LiAgSb2F12 (R-3m): pressure required for a target lattice parameter c

The pressure is sought at which LiAgSb2F12 (R-3m) has a lattice parameter c of 29.458 Å, within 0.010 Å, using calculations with PBEsol in VASP. No settings other than 0, 2.5, 5, 7.5 and 10 GPa were accessible to the calculations.

At 0 GPa, the first run yields 29.644 Å. It is known that pressure usually shortens the lattice parameters. As the current value is too high, the next run uses 2.5 GPa and gives 29.565 Å.

A linear estimate from the last two runs puts the target near 5.9 GPa. The closest setting available is 5 GPa, which gives 29.499 Å. A straight line through the last two runs reaches the target at about 6.6 GPa. The nearest available setting, 7.5 GPa, gives 29.454 Å. The search thus ends after four runs, the target of 29.458 Å being met within the tolerance.